### Finding the biaxial strain in the (100) plane that gives KLiSnN2 (P-4m2) a chosen minimum direct gap

Wanted is the biaxial strain in the (100) plane at which the minimum direct gap of KLiSnN2 (P-4m2) comes to 1.440 eV, give or take 0.002 eV. The answer comes from calculations with G0W0@PBEsol in VASP 6.6.1. The geometries come from an earlier relaxation with PBEsol. Results can be obtained at -1, -0.5, 0, +0.5 and +1 % only.

The search starts at 0 %. The result is 1.434 eV.

The value is below the target. With one point the direction is unknown. A second run at −0.5 % gives 1.444 eV. The results for −0.5 % and 0 % lie on either side of 1.440 eV. These are neighbouring settings. Neither falls within the tolerance. The closer result comes from −0.5 %: 1.444 eV. A straight line between them would reach 1.440 eV near −0.30 %.